# Search over pressure for a chosen lattice parameter a in MgZnO2 (C2/m)

For MgZnO2 (C2/m), the pressure giving a lattice parameter a of 9.8496 Å within 0.0080 Å is sought by calculation (PBEsol, VASP). Settings that can be run are limited to 0, 2.5, 5, 7.5 and 10 GPa.

First run at 0 GPa: 9.9571 Å. So far the value is too high. The next run uses 5 GPa, chosen because pressure usually shortens the lattice parameters. It gives 9.8671 Å. Still short of the target. Next run further on, at 7.5 GPa: 9.8258 Å. 5 GPa and 7.5 GPa are adjacent settings. The target 9.8496 Å lies between their results, but neither is within tolerance. Closest: 5 GPa, with 9.8671 Å. Linear interpolation between the two reaches the target at about 6.1 GPa.